Locating the thickness of a film with (100) faces at which RbLiS (P4/nmm) attains a required minimum direct gap

We sought the thickness of a film with (100) faces at which the minimum direct gap of RbLiS (P4/nmm) reaches 3.22 eV, within 0.01 eV, using HSE06@PBE calculations in GPAW 26.7.0. Structural relaxation had been carried out with PBEsol before the present calculations. Runs are available at 6.5, 8.7, 10.9 and 13.1 Å and at no other settings.

The initial setting of 13.1 Å results in 3.28 eV.

Since the first run was made at an extreme setting and the value obtained was too high, the remaining settings all lie on one side. Of these, 10.9 Å is the next, and it gives 3.22 eV.

This meets the target within the tolerance, and the search is therefore complete.